Our aim is to find the biaxial strain in the (0001) plane at which SiC (P6_3mc) has a mean nearest-neighbour distance of 1.893 Å, within 0.001 Å. To this end we carry out a series of PET-OMAD-S calculations in UPET. The only settings at which we can run the calculation are -0.8, 0, +0.8 and +1.6 %.

Starting at 0 %, we obtain 1.886 Å.

We know that stretching a crystal usually moves its atoms apart. With the current value too low, this points us toward +1.6 %, and the run there gives 1.895 Å.

Since the target falls between the values found at 0 % and +1.6 %, the next run is at +0.8 %, in between, and it yields 1.893 Å.

Since this is within the tolerance of the target, the search ends at this point.